We now ask which of 10 crystals that contain nitrogen has a minimum direct gap of 4.45 eV, within 0.20 eV. The minimum direct gap is calculated with r2SCAN+rVV10 in VASP, one candidate at a time. The crystal structures used here had been relaxed beforehand with r2SCAN.

Below, the candidates are listed with their mean atomic mass, which we know beforehand.

```
candidate           mean atomic mass (u)
La2HfSe2N2 (P-6m2)                  91.8
Al2In2BN5 (I-4m2)                   36.4
HfMoN2O2 (C2/m)                     55.7
La2HfS2N2 (P-6m2)                   78.3
AlBN2 (P3m1)                        16.5
Sc4InN5 (R-3m)                      36.5
Ga3SbN4 (Cm)                        48.4
AsNO (Cc)                           35.0
KCSN (Pbcm)                         24.3
CaTiN2 (P3m1)                       29.0
```

In earlier results for crystals that contain nitrogen, crystals whose mean atomic mass is higher mostly have a minimum direct gap that is smaller. This gives us a reasonable order in which to try the candidates.

1. We begin with AsNO, which gives 3.72 eV.
2. The result is below the target. We therefore choose a candidate with a lower mean atomic mass, namely KCSN at 24.3 u, and obtain 4.50 eV.

This is close enough to the target, so we have found the crystal in question.